## Finding the share of Sc replaced by In that gives YSc2N3 (Cmcm) the wanted formation energy

Task: find the share of Sc replaced by In at which the formation energy of YSc2N3 (Cmcm) reaches -1.3621 eV/atom, within 0.0700 eV/atom. We answer this with PBE calculations in VASP 6.6.1. Pick the setting from this list: 0, 25, 50, 75 and 100 %. Other values cannot be run.

The search starts at 50 %, with a result of -1.0463 eV/atom. Too high. With only one run, the direction is unknown. So we try 100 % next and get -0.4148 eV/atom. A straight line through the last two runs reaches the target at about 25 %. The nearest available setting is 25 %. It gives -1.3858 eV/atom. That meets the target of -1.3621 eV/atom. No more runs are needed.